**Which of the crystals that contain molybdenum has the wanted formation energy**

Which of 13 crystals that contain molybdenum has a formation energy of -2.1616 eV/atom, within 0.1000 eV/atom? The formation energy is calculated with r2SCAN in VASP, one candidate at a time. For each candidate, the mean nearest-neighbour distance is known from earlier calculations. The table shows these values.

| candidate | structure | mean nearest-neighbour distance (Å) |
|---|---|---|
| TaW12Mo | P-1 | 2.7397 |
| NiMo2 | fluorite | 2.4769 |
| ZrTa2Nb2MoN6 | P-6 | 2.0803 |
| LiMoSe2 | R-3m | 2.6159 |
| WMoSi3Ge | Amm2 | 2.6000 |
| Hf2TiMoO8 | Pmm2 | 2.0063 |
| NbMoO4 | Pmn2_1 | 1.9771 |
| TaAlW5Mo | R3m | 2.7165 |
| WMoO6 | P2_1 | 1.7797 |
| Ti2Cu5AgMo2 | P4mm | 2.5877 |
| ZrHf2MoO8 | P-42m | 2.0517 |
| NbMoN | P4/nmm | 2.1720 |
| MoN | zinc blende | 2.0065 |

We rely on a trend seen in crystals that contain molybdenum. There, the formation energy is mostly higher when the mean nearest-neighbour distance is larger. The trend applies only to crystals that contain molybdenum.

The first candidate is MoN. Its formation energy comes out at -0.1633 eV/atom.

Too high. Next comes WMoO6, whose mean nearest-neighbour distance is smaller at 1.7797 Å. Its result is -2.2110 eV/atom.

This is within the tolerance. The search is complete.